Target: density of states near the Fermi level of TiSi (Pnma) equal to 0.78 states/eV per atom ± 0.02 states/eV per atom, varying the thickness of a film with (001) faces. Method: LDA, run in VASP 6.6.1. The set of permitted settings is restricted to 4.9, 7.4, 9.9 and 12.3 Å.

Run 1: at 9.9 Å, result 0.84 states/eV per atom.

This is too high. A single run does not show the direction of change, so a second run is made at 12.3 Å, giving 0.78 states/eV per atom. The tolerance is met, and no further runs are needed. The search took two runs.